To find the biaxial strain in its plane at which PtSnSe2S2 (single layer) has a band gap of 0.85 eV (within 0.02 eV), I did a series of PBE runs with GPAW 26.7.0. The set-up only allows runs at -1.2, 0, +1.2 and +2.4 %, so I can't check any intermediate values.

I started at 0 %, which gave 0.90 eV. Since the result is above the target and one run says nothing about the direction, I ran a second calculation at +2.4 %, which came to 1.03 eV. Drawing a straight line through the last two results gives about −0.9 % for the target. The closest setting I could use was −1.2 %, and there the result was 0.82 eV. None of the available settings gets within the tolerance. The target of 0.85 eV sits between the results for −1.2 % and 0 %, adjacent settings, and the better of them is −1.2 % with 0.82 eV. A linear interpolation suggests the target would be reached at about −0.8 %.